This section looks for one among 13 crystals of space group Cm with a formation energy of -2.769 eV/atom, within 0.100 eV/atom. Candidates are calculated one at a time with PBEsol in the unnamed plane-wave code. For each candidate, the known mean atomic mass is listed below.

```
candidate	mean atomic mass (u)
AlGaIn2As4	78.3
ZnBe2CdSe4	64.0
CaMg2ZnCd2O6	39.6
Zn2SnTe2Se	97.3
TaNb3O10	44.3
MgZn2Cd2O5	46.0
TaVAl2O8	34.5
ZrHf2Pb3O9	80.9
AlGa4SbAsP3	59.5
Y3AlO6	39.0
Zn2AlAgS3O	47.2
Bi2Sb2Te5S	133.2
VW3O8	60.9
```

Among crystals of space group Cm, the mean atomic mass and the formation energy mostly rise together. So a higher mean atomic mass points to a higher formation energy. This guides the next choice.

1. Bi2Sb2Te5S is the first candidate. Its formation energy is -0.172 eV/atom.
2. This lies above the target. A crystal with a lower mean atomic mass is tried next: ZnBe2CdSe4, at 64.0 u. The result is -0.669 eV/atom.
3. The result is too high. The next candidate is TaVAl2O8, with a lower mean atomic mass of 34.5 u. It gives -2.816 eV/atom.

So this crystal meets the target of -2.769 eV/atom. The search stops.